A search over the biaxial strain in the (001) plane for a target minimum direct gap of NaLi3Ta2Nb2O12 (Cm)

The question is this. At which biaxial strain in the (001) plane does the minimum direct gap of NaLi3Ta2Nb2O12 (Cm) reach 3.63 eV, within 0.01 eV? Calculations with PBE in Quantum ESPRESSO will answer it. The choice of setting is limited. A run can be made at -1.5, 0, +1.5 and +3 % only.

At 0 %, the starting point, the value is 3.58 eV. So far the value is too low. To learn which way to go, we calculate at -1.5 % as well. This gives 3.54 eV.

A linear estimate from the last two results points to about +1.9 %. We take the closest setting, +1.5 %, and obtain 3.61 eV. On a linear estimate, the target lies at about +2.4 %. The nearest setting we can use is +3 %. There the value is 3.63 eV. This is within the tolerance. No further run is needed.